To find where the transverse strain of CeIr3 (R-3m) comes to -0.320 %, within 0.060 %, we vary the strain along [11-20] under uniaxial stress and calculate each setting with PBEsol in VASP. Each candidate setting must come from this list: -1.6, -0.8, +0.8 and +1.6 %.

The first run, at +1.6 %, gives -0.603 %.

The current value is too low. It is known that a crystal that is stretched in one direction usually shrinks across it, so the search shifts to -0.8 % and finds 0.312 %.

A straight line through the last two runs reaches the target at about +0.86 %. The nearest available setting is +0.8 %, and it gives -0.342 %.

The value falls inside the tolerance around the target, which ends the search after three runs.